# Searching crystals that contain phosphorus for a given band gap

This section searches 10 crystals that contain phosphorus for a band gap of 1.769 eV, with a tolerance of 0.060 eV. The calculations use r2SCAN in GPAW and proceed candidate by candidate. Before these calculations, the structures were relaxed with PBEsol.

The table below lists the mean atomic masses of the candidates, which are already known.

| candidate | structure | mean atomic mass (u) |
|---|---|---|
| In2AsP | R3m | 83.88 |
| Al2GaIn2P5 | Cm | 50.82 |
| InPS4 | I-4 | 45.67 |
| Al4Bi2SbP | Pmm2 | 84.83 |
| AlGa2P3 | I-4m2 | 43.23 |
| Cd2GeSnP4 | I-4 | 67.51 |
| GaAlP2 | P-4m2 | 39.66 |
| LaP | rock salt | 84.94 |
| GaInP2 | Pm | 61.62 |
| Al3InAs3P | Amm2 | 56.44 |

Among crystals that contain phosphorus, a higher mean atomic mass has in earlier results mostly gone together with a smaller band gap. The search draws on this tendency. Starting with InPS4, we obtain 2.794 eV. This is too high, so a crystal with a higher mean atomic mass comes next. It is Cd2GeSnP4, with a mean atomic mass of 67.51 u, and it gives 1.060 eV. The last two results define a straight line. It reaches the target at a mean atomic mass of roughly 58.58 u, so Al3InAs3P, at 56.44 u, is next. Its value is 1.737 eV. With this result the target is met within the tolerance. This crystal is the answer, and the search took three runs.